Which of 12 films that contain palladium has a net spin moment per atom of 0.533 μB, to within 0.030 μB? We calculate the net spin moment per atom one candidate at a time with PBE in SIESTA 5.4.2. Structure relaxation had been done separately, with PBEsol. From earlier calculations, the candidates have the following densities of states near the Fermi level.

\begin{tabular}{lrrr}
\hline
candidate & crystal structure & film & DOS within 0.2 eV of the Fermi level (states/eV per atom) \\
\hline
Co3Pd2(110) & I4/mmm & 7.4 Å & 1.034 \\
Ni3PdPt2(100) & – & 8 Å, Pt at the surface & 1.464 \\
Co2Pd3(001) & – & 10 Å, Co at the surface & 1.249 \\
Ni3Pd2(100) & – & 7 Å, Pd at the surface & 1.639 \\
NiAuPd2(110) & – & 8 Å, Au at the surface & 1.347 \\
Ni5Pd(100) & C2/m & 15.1 Å & 1.702 \\
Ni3PdPt(100) & – & 7 Å, Pt at the surface & 1.690 \\
Ni6AuPd(110) & – & 8 Å, Au at the surface & 1.622 \\
NiPd(11-20) & R-3m & 5.3 Å & 1.715 \\
Co2Ni3Pd(100) & – & 8 Å, Co at the surface & 1.304 \\
CoNiPdPt(110) & P4mm & 7.5 Å & 1.317 \\
CoPd(10-10) & R-3m & 5.3 Å & 1.130 \\
\hline
\end{tabular}

Earlier results for films that contain palladium show that those with a higher density of states near the Fermi level mostly have a smaller net spin moment per atom. This guides the choice of candidates.

Our first choice is CoNiPdPt(110), with a result of 0.837 μB.

This is too high, so we go to a crystal with a higher density of states near the Fermi level: Ni6AuPd(110), whose density of states near the Fermi level is 1.622 states/eV per atom. It gives 0.543 μB.

This crystal is the one we were looking for.